Finding the share of Mo replaced by W that gives AlMo3 (Immm) a target mean nearest-neighbour distance

Which share of Mo replaced by W brings the mean nearest-neighbour distance of AlMo3 (Immm) to 2.6774 Å, give or take 0.0010 Å? The answer comes from PBE calculations in CP2K 2026.2. No values are stored for settings other than 0, 33.3, 66.7 and 100 %.

The search opens with a run at 66.7 %, which gives 2.6799 Å. The value is above the target. With only one run, the direction is not yet known, so 100 % is tried next and gives 2.6845 Å.

Drawing a straight line through the last two results puts the target near 49 %. The closest setting on offer, 33.3 %, gives 2.6748 Å. Although the target of 2.6774 Å lies between the results for 33.3 % and 66.7 %, no available setting reaches it within the tolerance. These two settings are neighbours. The closest result belongs to 66.7 %, at 2.6799 Å, and interpolating linearly gives about 50 % for the target.